Calculations with HSE06@PBE in GPAW are used to find the biaxial strain in the (001) plane at which KNaMgF4 (I4mm) has a band gap of 8.614 eV, to within 0.010 eV. Structures relaxed previously with PBEsol were used for these calculations. Calculations are available for -3.6, -2.4, -1.2 and 0 % only.

A first run at 0 % gives 8.366 eV. The first run was made at the extreme setting and gave a value that is too low, so only settings on one side remain. The next run, at −2.4 %, gives 8.535 eV. A linear estimate from the last two runs places the target at about −3.5 %, so the nearest available setting, −3.6 %, is used. It gives 8.610 eV. This is within the tolerance, and the search is ended.